### Finding a target elastic constant C11 among crystals that contain platinum

In this exercise I search 14 crystals that contain platinum for an elastic constant C11 of 202 GPa, within 10 GPa, calculating one candidate at a time with PBEsol in the unnamed code.

Here is the volume per atom of each candidate, as known from previous calculations.

| candidate | structure | volume per atom (Å³) |
|---|---|---|
| TiAl2Pt | P4/mmm | 15.044 |
| Fe5Ni4Pt | P4/mmm | 11.386 |
| TiHgPt2 | Heusler | 16.258 |
| FePdPt2 | P4/mmm | 14.234 |
| CuPt7 | Fm-3m | 14.619 |
| Al2NiPt | Heusler | 13.110 |
| Rb4PdPt | R-3m | 40.280 |
| Ta2PtRu | I4/mmm | 15.672 |
| Pt4GeTe5 | R-3m | 21.529 |
| SrGa3Pt | I4mm | 20.111 |
| Cu6PtRh | P-6m2 | 12.163 |
| Ag3Pt | Cu3Au type | 16.106 |
| Ta2Al3Pt | R-3m | 15.302 |
| ZrPtGe2 | P4/nmm | 16.960 |

I choose the candidates using a trend from earlier results: among crystals that contain platinum, the elastic constant C11 is mostly lower where the volume per atom is larger.

The first candidate is Cu6PtRh, and its elastic constant C11 comes out as 263 GPa.

Too high. The next candidate should have a larger volume per atom, so I pick Ag3Pt (16.106 Å³), which gives 182 GPa.

By a straight line through the two latest results, the target should lie at a volume per atom near 15.132 Å³. The remaining crystal closest to this is TiAl2Pt (15.044 Å³). Its result is 211 GPa.

With this result I have found the crystal I was looking for.